### Screening crystals that contain niobium by density of states near the Fermi level

Among 14 crystals that contain niobium, which one reaches a density of states near the Fermi level of 0.46 states/eV per atom, within 0.03 states/eV per atom? Calculations with PBE in SIESTA 5.4.2 go through them one at a time. From previous calculations, the volume per atom of every candidate is known. The table lists them.

```
candidate          volume per atom (Å³)
TaNb2P3 (P-6m2)                    16.1
Zr2HfNbN4 (I-4m2)                  11.8
Hf2NbVSi4 (Pmmm)                   16.1
TiTaNbC3 (P3m1)                    11.0
TaNbMo2 (Heusler)                  16.9
NbO2 (P4_2/mnm)                    12.0
Ti4NbN5 (R-3m)                      9.9
NbO2 (rutile)                      12.0
ZrNbMo2 (P2/m)                     17.7
TiNbO4 (I-4m2)                     12.6
NbFe3 (Fm-3m)                      12.9
Nb3AlPtMo3 (R3)                    16.5
Y2NbTe2S (P-3m1)                   24.4
Zr2HfNbN4 (Cmmm)                   11.8
```

Previous results for crystals that contain niobium point to a simple pattern. Where the volume per atom is larger, the density of states near the Fermi level is mostly higher as well, and the search follows that.

1. For the first candidate, Nb3AlPtMo3, the calculated density of states near the Fermi level is 1.24 states/eV per atom.
2. That is too high, so a crystal with a smaller volume per atom is next: Ti4NbN5, whose volume per atom is 9.9 Å³. It gives 0.45 states/eV per atom.

This crystal fits the target, and the search ends here.